A survey of crystals of space group P6/mmm for a prescribed maximum zone-centre phonon frequency without LO shift

Among 11 crystals of space group P6/mmm, a crystal is sought with a maximum zone-centre phonon frequency without LO shift of 230.59 cm⁻¹, within a tolerance of 30.00 cm⁻¹. The maximum zone-centre phonon frequency without LO shift of each candidate is calculated in turn with PET-OMat-S, using UPET.

Each candidate is listed below with its mean atomic mass, which does not need to be calculated.

| candidate | mean atomic mass (u) |
|---|---|
| TiB2 | 23.16 |
| LaFe5 | 69.69 |
| LuCo3P2 | 68.95 |
| SnSb | 120.23 |
| LaRh5 | 108.91 |
| Hf4Sn3 | 152.87 |
| HfB2 | 66.70 |
| ZrB2 | 37.61 |
| TaB2 | 67.52 |
| WTeO6 | 50.93 |
| YCo6Ge6 | 67.56 |

Earlier results for crystals of space group P6/mmm show that those with a higher mean atomic mass mostly have a lower maximum zone-centre phonon frequency without LO shift, and this guides the choice of candidates. TaB2 is calculated first and gives 775.49 cm⁻¹. Since the value exceeds the target, the next candidate should have a higher mean atomic mass. The choice falls on SnSb (120.23 u), which gives 111.03 cm⁻¹. A linear estimate from the last two results suggests a mean atomic mass of roughly 110.75 u. Among the candidates left, LaRh5 (108.91 u) is nearest, and its calculation yields 239.46 cm⁻¹. With this value, the crystal meets the target of 230.59 cm⁻¹ and the search is complete after three runs.